The task is to find, among 13 crystals of the CsCl type that contain palladium, one with a lattice parameter a of 3.34 Å, within 0.01 Å. Candidates are calculated one by one with PET-OMat-S in UPET.

Candidates and their known mean atomic mass:

```
candidate  mean atomic mass (u)
CaPd                      73.25
PdSn                     112.56
MgPd                      65.36
LiPd                      56.68
MnPd                      80.68
AlPd                      66.70
CoPd                      82.68
InPd                     110.62
BePd                      57.72
TiPd                      77.14
PdSi                      67.25
HfPd                     142.46
FePd                      81.13
```

Earlier results for crystals of the CsCl type that contain palladium show a trend. Those with a higher mean atomic mass mostly have a larger lattice parameter a. This guides the choice. AlPd is calculated first. It gives 3.08 Å. Too low. Next comes a crystal with a higher mean atomic mass, PdSn (112.56 u). Result: 3.36 Å. Linear estimate from the last two results: a mean atomic mass of about 109.28 u. The nearest remaining candidate is InPd (110.62 u). Result: 3.31 Å. After three runs, no crystal was found. The wanted crystal should have a mean atomic mass from 110.62 u to 112.56 u. This follows from the results and from the rule that guided the search. None of the remaining candidates falls in that window. The nearest value came from PdSn: 3.36 Å.